Finding a given substitution energy among silver-doped crystals

The target is a substitution energy of 3.5 eV, within 0.1 eV. The candidates are 14 silver-doped crystals. They are calculated one after the other with PBEsol in the unnamed code. Earlier calculations give the distance to the site's neighbours for each candidate. The values are listed below.

| candidate | crystal structure | defect | mean distance to neighbours (Å) |
|---|---|---|---|
| FeSb3 | Im-3 | Ag-doped, cell of 32 atoms | 2.7100 |
| Ru2B3 | P6_3/mmc | Ag-doped, cell of 40 atoms | 2.2615 |
| LiCl | rock salt | Ag-doped, cell of 54 atoms | 2.6551 |
| ZnHg2Te3 | C2 | Ag-doped, cell of 24 atoms | 2.7013 |
| VPt3 | Cu3Au type | Ag-doped, cell of 32 atoms | 2.7590 |
| NiB | Cmcm | Ag-doped, cell of 24 atoms | 2.2826 |
| In2AuSn2 | C222 | Ag-doped, cell of 30 atoms | 2.8670 |
| CaCu2O3 | Pmmn | Ag-doped, cell of 48 atoms | 2.1965 |
| Ir3W | P6_3/mmc | Ag-doped, cell of 24 atoms | 2.7573 |
| MgHgS2 | Cm | Ag-doped, cell of 32 atoms | 2.4726 |
| Ni3PtSi4 | Pm | Ag-doped, cell of 32 atoms | 2.5817 |
| CoNi3Si8 | Cmmm | Ag-doped, cell of 24 atoms | 2.4906 |
| Zn5CdO6 | P3m1 | Ag-doped, cell of 48 atoms | 2.2029 |
| RuSi | CsCl type | Ag-doped, cell of 32 atoms | 2.5956 |

We rely on a trend seen in silver-doped crystals. There, the substitution energy is mostly lower when the distance to the site's neighbours is larger. The trend applies only to silver-doped crystals.

We start with Ag-doped Ni3PtSi4, which gives 2.5 eV. Too low. Next comes Ag-doped CoNi3Si8, whose distance to the site's neighbours is smaller at 2.4906 Å. Its result is 3.5 eV. Its result meets the target of 3.5 eV. This crystal is the answer.